## Searching among crystals of space group P-3m1 for a given effective hole mass

The aim is to identify, among 12 crystals of space group P-3m1, one with an effective hole mass of 1.58 mₑ within 0.06 mₑ, and to this end the candidates are calculated one at a time with PBEsol in Quantum ESPRESSO 7.5.

Previous calculations supply the minimum direct gap of all candidates considered here, which are listed in the following table.

| candidate | minimum direct gap (eV) |
|---|---|
| AlGa2InO6 | 2.25 |
| CaMg2As2 | 1.58 |
| Li2AlGaO4 | 3.25 |
| LaYSc2O6 | 3.26 |
| SrCa2S3 | 2.89 |
| RbAu3Se2 | 1.57 |
| RbAgBr2 | 2.16 |
| SrZn2P2 | 0.90 |
| CaMg2Bi2 | 0.49 |
| Ba3SeS2 | 2.05 |
| Li6I3N | 2.21 |
| CaMg2Sb2 | 1.38 |

For crystals of space group P-3m1, earlier results indicate that a larger minimum direct gap mostly comes with a larger effective hole mass. This relation is used to direct the search. For the first candidate, Li2AlGaO4, the result is 1.31 mₑ. The result is too low, so a candidate with a larger minimum direct gap is needed, and LaYSc2O6, at 3.26 eV, gives 1.61 mₑ. It follows that this is the crystal being looked for, found after two runs.